At which strain along [010] under uniaxial stress does the Fermi velocity of WMo2 (Fmmm) come to 7.107 ×10⁵ m/s, within 0.003 ×10⁵ m/s? Calculations with PBE, run in VASP, are used to answer this. The available settings are limited to -2, -1, 0, +1 and +2 %.

First, 0 % is tried, giving 7.094 ×10⁵ m/s.

The result falls short of the target. To learn the direction, a second run is made at −1 %. It gives 7.098 ×10⁵ m/s.

Not far enough yet. Continuing in the same direction, the run at −2 % gives 7.105 ×10⁵ m/s.

The target is reached within the tolerance, and the search is stopped.